**A search among crystals that contain strontium for a crystal with a given formation energy**

We look for a crystal among 11 crystals that contain strontium whose formation energy is -0.67 eV/atom, to within 0.09 eV/atom. Each candidate is calculated separately with PBE, using the unnamed plane-wave code. The following table gives, for each candidate, the volume per atom as found in earlier calculations.

| candidate | structure | volume per atom (Å³) |
|---|---|---|
| Sr4Bi2PN | Amm2 | 31.324 |
| Sr2HfPbO6 | Fm-3m | 14.923 |
| SrZr3Pb2O9 | P4/mmm | 14.620 |
| Sr3BiP | P-6m2 | 43.444 |
| BaSrRu2O6 | Imm2 | 12.819 |
| Sr4Al2PN | Amm2 | 29.337 |
| SrZrAg2Se4 | Cmm2 | 25.913 |
| Sr4Ga2PN | Amm2 | 28.935 |
| SrZr2PbO6 | P4mm | 14.791 |
| Sr2ZrHfO6 | P4/mmm | 14.411 |
| Sr4In2PN | Amm2 | 30.511 |

Earlier results for crystals that contain strontium show that those with a larger volume per atom mostly have a higher formation energy. This guides the choice of the next candidate.

1. For BaSrRu2O6, the first candidate, the formation energy is -1.75 eV/atom.
2. We are below the target and go to a larger volume per atom: the calculation for SrZrAg2Se4, with a volume per atom of 25.913 Å³, yields -1.01 eV/atom.
3. Linear estimate from the last two points: a volume per atom of about 31.929 Å³. The closest remaining candidate is Sr4Bi2PN, at 31.324 Å³, and it yields -0.69 eV/atom.

This value matches the target of -0.67 eV/atom, so the crystal is the one sought, and we stop here.